At which biaxial strain in the (001) plane does the density of MnFeNi5Pt (Pmm2) come to 10.689 g/cm³, within 0.020 g/cm³? We answer this with PET-OMat-S calculations in UPET. Calculations are available only at -3, -2, -1 and 0 %.

The first run, at 0 %, gives 10.479 g/cm³. It is known that stretching a crystal usually lowers its density. As the result was too low, the search moved to -2 % and obtained 10.683 g/cm³. The target of 10.689 g/cm³ is thus met within the tolerance, and the search stops here.